Search among crystals that contain hydrogen for a prescribed effective hole mass

Among 8 crystals that contain hydrogen, a crystal with an effective hole mass of 0.38 mₑ, within 0.03 mₑ, was sought. The effective hole mass was calculated for one candidate at a time with PBEsol in FLEUR. The structures used in these calculations had previously been relaxed with PBE.

Values of the band gap from earlier calculations are collected below for all candidates.

| candidate | structure | band gap (eV) |
|---|---|---|
| HgHF | half-Heusler | 0.6 |
| MgTlH3 | cubic perovskite | 0.7 |
| LaHO | Fddd | 2.1 |
| CsRbKScH6 | F-43m | 2.7 |
| MgH2 | Pbcn | 3.4 |
| Cs2KScH6 | Fm-3m | 2.7 |
| NaLiSiH6 | F-43m | 1.3 |
| BaLiPdH3 | P6_3/mmc | 1.2 |

Among crystals that contain hydrogen, a larger band gap has mostly gone with a larger effective hole mass in earlier results, and the selection was made accordingly.

1. First, BaLiPdH3 was calculated. The result is 0.47 mₑ.
2. Since the value exceeds the target, MgTlH3 was taken next because of its smaller band gap of 0.7 eV. The result is 0.40 mₑ.

This crystal is the one sought, and the search ends after two runs.